The task is to find a crystal with a shear modulus of 36.4 GPa, within 1.0 GPa, among 10 crystals that contain fluorine. The shear modulus of each candidate is computed separately with BLYP in SIESTA 5.4.2.

The table lists the volume per atom of every candidate, taken from earlier calculations.

| candidate | volume per atom (Å³) |
|---|---|
| Cs2IF (P4/mbm) | 43.04 |
| MgF2 (fluorite) | 10.70 |
| SrF2 (fluorite) | 17.28 |
| CsRbSiF6 (F-43m) | 19.45 |
| Cs4HI2F (Cmmm) | 44.15 |
| YF3 (ReO3 type) | 21.34 |
| ScF3 (ReO3 type) | 16.99 |
| CaF2 (fluorite) | 14.38 |
| InF3 (ReO3 type) | 18.83 |
| CsRbGeF6 (F-43m) | 20.61 |

Among crystals that contain fluorine, a larger volume per atom mostly goes with a lower shear modulus, according to earlier results. The search uses this rule.

1. A first calculation, for InF3, yields a shear modulus of 32.8 GPa.
2. The result falls short of the target. We therefore choose ScF3, whose volume per atom is smaller (16.99 Å³), and obtain 36.9 GPa.

At 36.9 GPa, ScF3 fulfils the condition, and the search is complete after two runs.